Search over strain along [001] under uniaxial stress for a wanted mean nearest-neighbour distance of LiBeP (P4/nmm)

At which strain along [001] under uniaxial stress does the mean nearest-neighbour distance of LiBeP (P4/nmm) come to 2.344 Å, within 0.001 Å? Calculations with PET-OMAD-S, run in UPET, are used to settle this. No runs can be made between the listed settings, which are -0.75, 0, +0.75 and +1.5 %.

The search begins at 0 %, where the calculation gives 2.328 Å. The latest result is too low. The next setting is taken from the side indicated by the fact that stretching a crystal usually moves its atoms apart, so the search proceeds to +1.5 %, where the value is 2.344 Å. Since the result falls inside the tolerance, the search is complete after two runs.